Calculations with r2SCAN in the unnamed code determine at which biaxial strain in the (001) plane the mean nearest-neighbour distance of Zn3TeS2 (I-4m2) reaches 2.384 Å within 0.002 Å. Runs exist for -4.5, -3, -1.5 and 0 % and for no other setting.

A first run at 0 % gives 2.406 Å. Because stretching a crystal usually moves its atoms apart, a value that is too high calls for -3 %. This gives 2.385 Å. This meets the target within tolerance, which ends the search.